## Search over biaxial strain in the (001) plane for a target density in PbTiO3 (P4mm)

Sought here is the biaxial strain in the (001) plane that gives PbTiO3 (P4mm) a density of 7.83 g/cm³ within 0.02 g/cm³. The values come from PBEsol in VASP. Runs are possible only at -3, -1.5, 0 and +1.5 %.

The search begins at +1.5 %, with a result of 8.02 g/cm³. Starting from an extreme setting gave a value that was too high. That leaves settings on one side only, and 0 % comes next, with a result of 8.00 g/cm³.

Moving further in the same direction, a run at -3 % yields 7.69 g/cm³. From the last two results, a straight line suggests roughly -1.6 %. The nearest choice is -1.5 %, which gives 7.82 g/cm³. Target reached: -1.5 % gives 7.82 g/cm³, close enough to 7.83 g/cm³, after four runs in all.

Below, the runs appear in the sequence in which they were carried out.

| strain (%) | density (g/cm³) |
|---|---|
| 1.5 | 8.02 |
| 0 | 8.00 |
| -3 | 7.69 |
| -1.5 | 7.82 |